# Films with (111) faces with a prescribed work function

This entry seeks, among 13 films with (111) faces, one with a work function of 3.6 eV, within 0.1 eV. The work function is calculated for one candidate at a time with PBE in Quantum ESPRESSO. Below, the mean nearest-neighbour distance of each candidate is given as found in earlier calculations.

```
candidate,crystal structure,film,mean nearest-neighbour distance (Å)
In2Pt(111),antifluorite,7.5 Å,2.79
Al3Sb2(111),–,"12 Å, Sb at the surface",2.86
LaIn3(111),Cu3Au type,13.9 Å,3.31
Ag(111),fcc,9.6 Å,2.92
FeNi3(111),Cu3Au type,6.1 Å,2.47
Zr2Al3Ir3(111),–,"9 Å, Al at the surface",2.72
Ni3Pd(111),Cu3Au type,8.4 Å,2.53
Al3Sn2(111),–,"12 Å, Sn at the surface",2.86
FeSi2(111),fluorite,12.4 Å,2.30
ZrIr3(111),Cu3Au type,6.9 Å,2.75
PtRh(111),–,"9 Å, Pt at the surface",2.67
GaFe3(111),Cu3Au type,6.3 Å,2.53
NbIr3(111),–,"9 Å, Ir at the surface",2.67
```

In earlier results for films with (111) faces, crystals whose mean nearest-neighbour distance is larger mostly had a smaller work function. The search follows this rule within the family. The first candidate is In2Pt(111), with a work function of 4.0 eV. Too high a value calls for a larger mean nearest-neighbour distance. The candidate Ag(111), with 2.92 Å, is calculated next and gives 4.5 eV. The result for Ag(111) moved away from the target, against the rule of thumb, so the mean nearest-neighbour distance is not all that counts. With the result too high, LaIn3(111) is chosen for its larger mean nearest-neighbour distance of 3.31 Å. It returns 3.6 eV. The answer is LaIn3(111), whose result of 3.6 eV meets the target after three runs.